Dependence of the mean nearest-neighbour distance of AlB2AsP2 (P3m1) on biaxial strain in the (10-10) plane

The aim was to find the biaxial strain in the (10-10) plane for which the mean nearest-neighbour distance of AlB2AsP2 (P3m1) equals 2.075 Å within 0.002 Å. All runs used PBEsol in the unnamed code. Calculations are available only at the following settings: 0, +1, +2 and +3 %.

An initial calculation at 0 % yields 2.070 Å.

Because stretching a crystal usually moves its atoms apart, a value that is too low indicates on which side the target lies. The next run was therefore made at +1 % and yielded 2.078 Å. The search ends without a setting that meets the tolerance. The target of 2.075 Å falls between the results obtained at 0 % and +1 %, which are adjacent among the available settings. The nearest value, 2.078 Å, belongs to +1 %. A straight line between the two results would reach the target at about +0.6 %.